We want the minimum direct gap of Ba2HfS4 (I4/mmm) to equal 0.96 eV, within 0.01 eV. The setting we vary is the biaxial strain in the (100) plane. Each run is a PBE calculation in ABINIT 10.8.3. Only the following settings can be chosen for a run: -1.5, -0.75, 0, +0.75 and +1.5 %.

First we try 0 %. We obtain 1.03 eV.

The result is above the target. We do not yet know the direction to move. We try +1.5 % and get 1.07 eV.

The result moved in the wrong direction. The next run is on the other side, at −0.75 %. It gives 0.99 eV.

A straight line through the two latest points crosses the target at roughly −1.59 %. So we go to −1.5 %, the nearest setting. This gives 0.96 eV.

We have hit the target within the tolerance. The search is over.